**Finding the strain along [0001] under uniaxial stress that gives Mg4SiGeO8 (P3m1) the effective hole mass we want**

Suppose we want the effective hole mass of Mg4SiGeO8 (P3m1) to be 3.4 mₑ, give or take 0.1 mₑ. What strain along [0001] under uniaxial stress is needed? Calculations with WC, using Quantum ESPRESSO, will tell us. The crystal structures used here had already been relaxed with r2SCAN, which is a different method. Only the following settings are available for the runs: -1.6, -0.8, 0, +0.8 and +1.6 %.

A first run at 0 % returns 3.7 mₑ. That is too high, and a single run cannot tell us which way to go, so we make a second run at +0.8 %. It gives 3.8 mₑ. A linear estimate from the last two runs points to about -2.40 %. The nearest setting we can use is -1.6 %, and it gives 3.4 mₑ. This is within the tolerance, so the search ends here.